r2SCAN calculations in VASP 6.6.1, one candidate at a time, are used to find which of 13 films that contain nitrogen has an ionisation energy of 4.063 eV to within 0.100 eV.

The table lists the mean nearest-neighbour distance of each candidate, taken from earlier calculations.

| candidate | crystal structure | film | mean nearest-neighbour distance (Å) |
|---|---|---|---|
| ZrBN2Cl(100) | I-4m2 | 7.8 Å | 1.733 |
| AlN(001) | rock salt | 14.2 Å | 2.010 |
| Al3InN4(010) | Cm | 8.0 Å | 1.874 |
| La2BiN(100) | P4/nmm | 9.5 Å | 2.530 |
| ScAlN2(11-20) | R3m | 6.6 Å | 1.894 |
| Sc3Al2N5(100) | C2/m | 17.6 Å | 2.050 |
| Al3SbPN(010) | Cm | 7.3 Å | 2.068 |
| Ga2AsN(100) | Pmn2_1 | 5.4 Å | 2.042 |
| ZnSiN2(11-20) | P3m1 | 4.6 Å | 1.748 |
| Sc4AlN5(010) | Immm | 4.4 Å | 2.106 |
| YSc4N5(001) | I4/m | 4.6 Å | 2.150 |
| GaInAsN(11-20) | P3m1 | 3.8 Å | 2.031 |
| CaCN2(11-20) | R-3m | 5.6 Å | 1.509 |

For films that contain nitrogen, earlier results link mean nearest-neighbour distance and ionisation energy: where the mean nearest-neighbour distance is larger, the ionisation energy is mostly lower. This sets the order of the search.

1. The first candidate is Ga2AsN(100). Its ionisation energy comes out as 5.429 eV.
2. To bring the value down, La2BiN(100) is chosen for its larger mean nearest-neighbour distance (2.530 Å). Result: 3.045 eV.
3. Below target. Next is YSc4N5(001), with a smaller mean nearest-neighbour distance of 2.150 Å: 3.290 eV.
4. Too low, so a crystal with a smaller mean nearest-neighbour distance is next: Sc3Al2N5(100) (mean nearest-neighbour distance 2.050 Å). It gives 4.103 eV.

That is within the tolerance around the target of 4.063 eV, so this crystal is the answer. The search took four runs.